This section finds the biaxial strain in the (001) plane that gives HfSnS4 (Cmmm) a density of 5.029 g/cm³, within 0.009 g/cm³. All runs used MACE-MPA-0 as implemented in MACE. Only -1.5, -0.75, 0, +0.75 and +1.5 % are available as settings for the runs.

The run at 0 % gives 5.124 g/cm³.

It is known that stretching a crystal usually lowers its density. The result so far was too high, so the next setting was +1.5 %. This gave 5.030 g/cm³. The result is close enough to 5.029 g/cm³, so no further runs were needed.